I wanted to find, among 11 crystals of space group I-4m2, one with a density of 7.3 g/cm³ give or take 0.2 g/cm³. Each candidate was calculated in turn with PBEsol in Quantum ESPRESSO 7.5.

Here are the candidates with their known mean atomic mass:

```
candidate  mean atomic mass (u)
TaVBi2O8                     65
Co2PtIr                     126
LaYV2O8                      38
MgZn2S3                      42
Al2GaAs2P                    51
ScNbO4                       34
YTaO4                        56
Si3GeC2                      30
CaLiGaP2                     36
Ca2LaTaN4                    57
Mg4CdO5                      29
```

Among crystals of space group I-4m2, a higher mean atomic mass has mostly gone with a higher density in earlier results. I relied on that when picking candidates. The first run, on Co2PtIr, gives 16.7 g/cm³. This is too high, so a crystal with a lower mean atomic mass is next: Ca2LaTaN4, with 57 u. It gives 6.7 g/cm³. Linearly, the last two results point to a mean atomic mass of about 61 u. The nearest remaining crystal is TaVBi2O8 with 65 u. It comes out at 7.2 g/cm³. So this crystal is the answer, after three runs.